Question: at which thickness of a film with (110) faces does the electron affinity of SrCl2 (fluorite) reach 1.294 eV, within 0.005 eV? Calculations with HSE06@PBE in GPAW 26.7.0 answer it. The crystal structures come from an earlier relaxation with r2SCAN. Runs are possible only at 7.3, 12.2, 17.1 and 22 Å.

The first run, at 7.3 Å, gives 1.367 eV. The first run uses the setting at one end of the range and gives a value that is too high. Only settings on one side remain, so 12.2 Å comes next. It gives 1.319 eV. The last step helped but did not go far enough. We push on to 17.1 Å, which gives 1.291 eV. That is within the tolerance. The search ends after three runs.

The following table gives every run, in the order it was made.

| thickness (Å) | electron affinity (eV) |
|---|---|
| 7.3 | 1.367 |
| 12.2 | 1.319 |
| 17.1 | 1.291 |